At which biaxial strain in the (0001) plane does InAg (R-3m) have a density of 9.031 g/cm³, within 0.020 g/cm³? We answer this question with PBEsol calculations in Quantum ESPRESSO 7.5. Our runs are limited to the settings 0, +1, +2 and +3 %.

At 0 %, our first run yields 9.248 g/cm³.

The current value is too high, and stretching a crystal usually lowers its density. The next setting is therefore +1 %. It returns 9.142 g/cm³.

A linear estimate from the last two points puts the target at about +2.0 %. The closest setting available is +2 %, and it yields 9.035 g/cm³.

This meets the target of 9.031 g/cm³ within the tolerance, and the search finishes after three runs.